### Locating a wanted density among crystals that contain ruthenium

The task is to find, among 9 crystals that contain ruthenium, the one with a density of 10.6 g/cm³ within 0.2 g/cm³. Calculations with PBE in SIESTA 5.4.2 treat the candidates one by one. For every candidate, the mean atomic mass is already known and appears in the table.

```
candidate,mean atomic mass (u)
Cu2RuMo (P4/mmm),81
Ba2TiRuO6 (Amm2),52
Ti2RuMo (P4/mmm),73
RuO2 (Pa-3),44
CoRuSi2 (P2_1),54
PtRhRu2 (P3m1),125
La2Ru2I (P6_3/mmc),121
Ni2Ru2SiGe3 (Pm),71
CoNiRu2 (P4/mmm),80
```

Earlier results for crystals that contain ruthenium show that those with a higher mean atomic mass mostly have a higher density. This guides the choice of candidates. The first result, for PtRhRu2, is 14.4 g/cm³. Since the value lies above the target, the search picks CoNiRu2, whose mean atomic mass of 80 u is lower. It gives 10.6 g/cm³. With this match, the search concludes after two runs.